A scan over the share of Sb replaced by As to reach a wanted lattice parameter b for AlIn3Sb4 (Pmm2)

For AlIn3Sb4 (Pmm2), we look for the share of Sb replaced by As at which the lattice parameter b comes to 8.989 Å within 0.030 Å. All runs use MACE-MPA-0 and are done in MACE. Runs can be done at 0, 37.5, 50, 87.5 and 100 %, but not at any setting in between or beyond.

At 87.5 %, the first result is 8.663 Å. The value is below the target, but one run alone cannot tell us which way to move. A second run at 50 % gives 8.908 Å.

From a straight line through the two latest results, the target should be reached at about 38 %. Running at 37.5 %, the nearest option, gives 8.978 Å. The run at 37.5 % gives 8.978 Å, which meets the target, so we stop after three runs.